Which strain along [100] under uniaxial stress brings the volume per atom of Zr2NbWC4 (C2/m) to 11.844 Å³, give or take 0.010 Å³? The calculations below, done with PET-OMat-S in UPET, settle it. Runs were only possible at -2.4, -1.2, 0, +1.2 and +2.4 %, so the answer is limited to those points.

First try: +1.2 %, which gives 11.919 Å³. Here the physics helps: stretching a crystal usually gives it more volume. With the current value too high, the search moves to -1.2 %, giving 11.784 Å³. The last two results, joined by a straight line, hit the target at roughly -0.1 %. So next is 0 %, giving 11.849 Å³. That matches 11.844 Å³ within tolerance, so the search is done.

All runs in one place, in the order they were done:

| strain (%) | volume per atom (Å³) |
|---|---|
| 1.2 | 11.919 |
| -1.2 | 11.784 |
| 0 | 11.849 |